## Co3NiSi8 (Pm-3m): setting the volume per atom by pressure

At which pressure does the volume per atom of Co3NiSi8 (Pm-3m) reach 11.757 Å³, within 0.040 Å³? We answer this with PBEsol calculations in GPAW. Runs are restricted to 0, 4, 8, 12 and 16 GPa, and no other settings can be requested.

We start at 0 GPa and obtain 12.661 Å³. The value so far is too high. Since pressure lowers the volume per atom, the next setting is 4 GPa, which gives 12.408 Å³. A linear estimate from the last two points puts the target near 14.3 GPa. We run at 16 GPa, the closest setting, and get 11.783 Å³. This meets the target of 11.757 Å³ within tolerance, and the search ends after three runs in total.